A substitution energy of 2.09 eV, within 0.30 eV, is sought among 10 point defects in crystals that contain zirconium, calculating the candidates one by one with r2SCAN in the unnamed plane-wave code.

The table below lists the distance to the site's neighbours of every candidate, taken from earlier calculations.

```json
[
  {"candidate": "Zr2Ti3N5", "crystal structure": "R-3m", "defect": "Sn-doped, cell of 40 atoms", "mean distance to neighbours (Å)": 2.1780},
  {"candidate": "Zr2InC", "crystal structure": "P6_3/mmc", "defect": "Ge-doped, cell of 32 atoms", "mean distance to neighbours (Å)": 3.2293},
  {"candidate": "Zr2PtIr3Si4", "crystal structure": "P-4m2", "defect": "Hf-doped, cell of 30 atoms", "mean distance to neighbours (Å)": 3.1093},
  {"candidate": "ZrHfSiGeO8", "crystal structure": "I-4", "defect": "Ta-doped, cell of 48 atoms", "mean distance to neighbours (Å)": 2.1780},
  {"candidate": "ZrV2", "crystal structure": "cubic Laves", "defect": "Mn-doped, cell of 24 atoms", "mean distance to neighbours (Å)": 2.4173},
  {"candidate": "ZrHfC2", "crystal structure": "R-3m", "defect": "Mo-doped, +1% biaxial strain in the (0001) plane, cell of 32 atoms", "mean distance to neighbours (Å)": 2.2845},
  {"candidate": "ZrO2", "crystal structure": "P2_1/c", "defect": "Sb-doped, cell of 48 atoms", "mean distance to neighbours (Å)": 2.2101},
  {"candidate": "ZrAg", "crystal structure": "P4/nmm", "defect": "Au-doped, cell of 32 atoms", "mean distance to neighbours (Å)": 3.1282},
  {"candidate": "Zr5Ge3", "crystal structure": "P6_3/mcm", "defect": "Si-doped, cell of 32 atoms", "mean distance to neighbours (Å)": 2.9433},
  {"candidate": "ZrTiP2Cl2", "crystal structure": "–", "defect": "Ga-doped, sheet, cell of 36 atoms", "mean distance to neighbours (Å)": 2.9958}
]
```

For point defects in crystals that contain zirconium, earlier results show that a larger distance to the site's neighbours mostly goes with a lower substitution energy, and this guides the choice. The calculation for Au-doped ZrAg, taken first, yields -1.00 eV. Since the result is too low, Mn-doped ZrV2 is taken next, with its smaller distance to the site's neighbours of 2.4173 Å. It gives -0.90 eV. The result is too low, which points to a smaller distance to the site's neighbours. The next candidate is therefore Sn-doped Zr2Ti3N5, with a distance to the site's neighbours of 2.1780 Å, and it gives 6.66 eV. A linear estimate from the last two results places the target near a distance to the site's neighbours of 2.3227 Å. The closest remaining candidate is Mo-doped ZrHfC2 (2.2845 Å), which gives 2.30 eV. With this value inside the tolerance, the search is complete after four runs.